Finding a wanted density within crystals that contain nitrogen

This search looked for a density of 9.3 g/cm³, within 0.2 g/cm³, among 9 crystals that contain nitrogen. The density was computed candidate by candidate with PBEsol in VASP. For all candidates, the mean atomic mass was known beforehand:

```
candidate	structure	mean atomic mass (u)
YSc2Al2N5	C2/m	30.28
In2CN	R-3m	63.91
Sc2InN3	Cmcm	41.13
Zr2TiMoN2	Amm2	59.05
Hf2CN	R-3m	95.75
ZrPt2GeN4	Cm	76.26
Nb4CrN5	P-6m2	49.37
YTi3N4	Pm-3m	36.07
Ti4NbN5	I4/mmm	35.44
```

For crystals that contain nitrogen, earlier results indicated that the density was mostly higher when the mean atomic mass was higher. Candidates were picked on that basis. The search began with Zr2TiMoN2, which gave 7.1 g/cm³. Below target, so the search moved to a higher mean atomic mass: ZrPt2GeN4 (76.26 u) gave 9.4 g/cm³. With this result inside the tolerance, the crystal was identified and no further candidates were examined. The search used two runs.